Our aim was to identify, among 12 crystals that contain scandium, a crystal with a transverse speed of sound of 2.3 km/s to within 0.1 km/s. Each candidate's transverse speed of sound was calculated in turn with MACE-MPA-0 in MACE.

As a starting point, the volume per atom of each candidate, obtained in earlier calculations, is given in the table below.

\begin{tabular}{lrr}
\hline
candidate & structure & volume per atom (Å³) \\
\hline
ScCu & CsCl type & 17.34 \\
KScZr2O6 & Amm2 & 14.76 \\
YSc5N6 & C2/m & 12.12 \\
ScZr3 & Cu3Au type & 23.14 \\
ScAl2InN4 & Pm & 12.74 \\
YScAl2N4 & P1 & 11.37 \\
LaSc3O6 & R3 & 13.00 \\
Sc2SiGeO7 & Cm & 12.35 \\
ScAlSi2O7 & C2 & 10.76 \\
Sc2TiSiO7 & Cm & 12.65 \\
ScInSi2O7 & C2/m & 12.19 \\
Sc3PO7 & R3m & 13.49 \\
\hline
\end{tabular}

For crystals that contain scandium, previous results indicate that the transverse speed of sound tends to be lower where the volume per atom is larger, and the choice of the next candidate followed this trend. The search opened with LaSc3O6, which gave 3.7 km/s. Since the value lay above the target, the next candidate was ScCu, which has a larger volume per atom of 17.34 Å³, and its calculation returned 2.9 km/s. That was higher than wanted, so the search continued with ScZr3, which has a larger volume per atom at 23.14 Å³. Its result was 2.4 km/s. This is the crystal that was sought, so the search ended here after three runs.